This search looks for the biaxial strain in the (001) plane at which SnSiO4 (P2_1) has a band gap of 2.88 eV, within 0.01 eV. Each run uses PBE in CP2K 2026.2. Runs are available only at 0, +1, +2 and +3 %.

The first setting is +1 %. It gives 2.94 eV. This is above the target. A second run at 0 % is needed to see the trend. It gives 2.96 eV. The value moved away from the target. So the next run is at +2 %, in the other direction. It gives 2.91 eV. A linear estimate from the last two runs puts the target near +3.2 %. The closest setting is +3 %, which gives 2.88 eV. No further runs are needed. The tolerance is met.